Controlling the in-plane stress of Al2PN (R3m) with the biaxial strain in the (0001) plane

Our aim is an in-plane stress of -1.505 GPa for Al2PN (R3m), within 0.300 GPa, by choosing the biaxial strain in the (0001) plane. We find the right setting through PBE calculations done with VASP. The settings open to us are limited to -1.5, -0.75, +0.75 and +1.5 %, so only these can be considered.

We start with +1.5 % and obtain 3.291 GPa.

The result is too high. Physics helps with the next choice here: more stretching needs more tensile stress. Following this, we move to +0.75 %, which gives 1.695 GPa.

If we draw a straight line through the last two results, it meets the target near -0.75 %. We therefore run at -0.75 %, the closest available setting, and obtain -1.622 GPa.

With this, the target of -1.505 GPa is met within the tolerance, and we stop.